The question addressed here is which of 13 crystals that contain thallium has an elastic constant C33 of 82.59 GPa, within 6.00 GPa. The elastic constant C33 is calculated with PET-OMat-S in UPET for one candidate at a time. The formation energy of each candidate, known from earlier calculations, is listed in the following table.

```
candidate           formation energy (eV/atom)
ZnTlAsSe (R3m)                           -0.23
TlFe3Se3 (P6_3/m)                        -0.30
Hf4Tl3 (P6/mmm)                           0.20
VTlC2 (R3m)                               0.98
Ga2TlCuTe4 (I-42m)                       -0.17
AlTlSeS (P4/mmm)                         -0.24
AlTlAsP (P3m1)                           -0.13
ScTl3C3 (P6_3/mmc)                        1.05
InTlCu2S4 (I-4)                          -0.36
TlSe (I4/mcm)                            -0.29
In2TlP3 (I-4m2)                          -0.08
TlIr2Sn2 (P-3m1)                          0.04
InTlTe2 (I4/mcm)                         -0.39
```

Earlier results for crystals that contain thallium show that those with a higher formation energy mostly have a higher elastic constant C33, and this trend guides the choice of candidates. For the first candidate, TlFe3Se3, the result is 94.61 GPa. The result is too high, so a candidate with a lower formation energy is needed, and InTlTe2, at -0.39 eV/atom, gives 46.71 GPa. The result lies below the target, so the next candidate should have a higher formation energy. This is InTlCu2S4, whose formation energy is -0.36 eV/atom, and it yields 76.73 GPa. This crystal thus meets the target of 82.59 GPa, which concludes the search.